I looked for a crystal among 15 films that contain gallium with an ionisation energy of 5.38 eV, within 0.05 eV, calculating the ionisation energy for one candidate at a time with PBE in GPAW. Before these calculations, I relaxed all structures with PBEsol.

The band gap of each candidate is known from earlier calculations and is listed below.

| candidate | crystal structure | film | band gap (eV) |
|---|---|---|---|
| AlGaSbP(11-20) | R3m | 4.1 Å | 1.68 |
| GaBSb2(11-20) | P3m1 | 7.9 Å | 0.38 |
| GaInP2(11-20) | R3m | 6.0 Å | 0.52 |
| Ga3AsP2(100) | I-4m2 | 5.8 Å | 0.26 |
| Al2GaAsP2(010) | Imm2 | 11.7 Å | 1.02 |
| GaTlAsP(11-20) | P3m1 | 8.2 Å | 0.99 |
| Ga2InBiSb2(11-20) | P3m1 | 8.9 Å | 0.53 |
| GaAlAs2(010) | Cm | 10.1 Å | 0.78 |
| Al2GaInS6(010) | Cm | 5.5 Å | 1.84 |
| Ga2InAsP2(010) | Imm2 | 18.0 Å | 0.63 |
| AlGaO3(11-20) | R3c | 7.3 Å | 2.23 |
| Ga2PN(11-20) | P3m1 | 5.3 Å | 1.08 |
| Ga2SbP(11-20) | P3m1 | 8.1 Å | 1.11 |
| Al4Ga2Sb3As3(11-20) | – | 9 Å, As at the surface | 0.82 |
| Al2GaInP4(010) | Cm | 5.9 Å | 0.54 |

To choose among the candidates, I relied on earlier results for films that contain gallium: in these, the ionisation energy is mostly higher where the band gap is larger.

For the first candidate, GaInP2(11-20), the calculation gives 5.30 eV. Because this is too low, I picked Ga2InAsP2(010) next, with a larger band gap (0.63 eV). The calculation yields 5.00 eV. The result for Ga2InAsP2(010) moved away from the target, contrary to the rule of thumb, so the band gap is clearly not the only factor. I continued the search from here. Since the result falls short of the target, the next candidate has a larger band gap. I took GaTlAsP(11-20) (0.99 eV) and obtained 5.05 eV. To raise the result, I turned to Ga2SbP(11-20), which has a larger band gap of 1.11 eV. Its result is 4.82 eV. This does not follow the rule of thumb: Ga2SbP(11-20) lies further from the target. The band gap alone therefore does not decide the result, and I continued. Since the result falls short of the target, the next candidate has a larger band gap. I took AlGaSbP(11-20) (1.68 eV) and obtained 5.34 eV. The search therefore ends here, with this crystal as the one sought.